At which pressure does the Fermi velocity of Ni3Sn (Fm-3m) come to 5.04 ×10⁵ m/s, to within 0.02 ×10⁵ m/s? This is answered here by PBEsol calculations using Elk. All crystal structures had first been relaxed with r2SCAN before the values were calculated. Only the settings 0, 4, 8 and 16 GPa can be used for runs.

The first run, at 0 GPa, gives 4.63 ×10⁵ m/s. The first run was made at an extreme of the available settings, and the value obtained was too low. Only the settings on one side therefore remain, and 8 GPa is taken next. It gives 4.85 ×10⁵ m/s. On a straight line through the last two results the target lies near 14.9 GPa. This is approximated by 16 GPa, which gives 5.05 ×10⁵ m/s. With this result inside the tolerance, the search is complete after three runs.